Here is how I found the strain along [010] under uniaxial stress at which Si2GeSnO8 (Pmmm) has a minimum direct gap of 1.897 eV, to within 0.007 eV. All runs were done with LDA in GPAW. The crystal structures themselves had been relaxed beforehand with PBEsol. Bear in mind that the calculations can be set up at 0, +0.8, +1.6 and +2.4 % and at no other settings.

To begin with I tried 0 %, which gave 2.042 eV. Since the starting run sat at the extreme end of the range and its result was already too high, the search could only move the other way. I tried +0.8 % next and got 1.992 eV. Drawing a straight line through the last two results puts the target at roughly +2.32 %. The closest setting I could use was +2.4 %, and there the result was 1.897 eV. Since this lies within the tolerance, the search was complete after three runs.